Target: a longitudinal speed of sound of 7.62 km/s, within 0.20 km/s. Candidates: 13 crystals of four elements. I calculate them one by one with PBEsol, in VASP 6.6.1.

Known volumes per atom of the candidates, from earlier calculations:

```
candidate	volume per atom (Å³)
Mg2Zn3SeS4 (I-4m2)	21.112
Zn3Be2Se4S (I-4m2)	19.513
MgGa2GeN4 (I-4)	11.523
TaWSi2Ge2 (P4/mmm)	14.589
Co2SbAsSe2 (P2_1)	16.359
Ta2NbSbO10 (Pm)	16.517
K2TaBiO6 (Fm-3m)	13.559
ZnBeCdSe3 (P3m1)	22.340
ZnIn2SeS3 (Cm)	24.178
MgCdGe2P4 (I-4)	22.023
TiMoN2O2 (C2/m)	12.400
Mg3Zn2CdS6 (C2)	21.721
Pb4TeSe2S (I4/mmm)	29.123
```

I rely on a trend seen in earlier results for crystals of four elements: a larger volume per atom usually means a lower longitudinal speed of sound.

First candidate: Mg3Zn2CdS6. Result: 5.38 km/s. Too low a result was obtained, and the next candidate, K2TaBiO6, was picked for its smaller volume per atom of 13.559 Å³. Its result is 6.43 km/s. That is below the target. Next is MgGa2GeN4, with a smaller volume per atom of 11.523 Å³. Result: 7.55 km/s. This crystal meets the target. Done after three runs.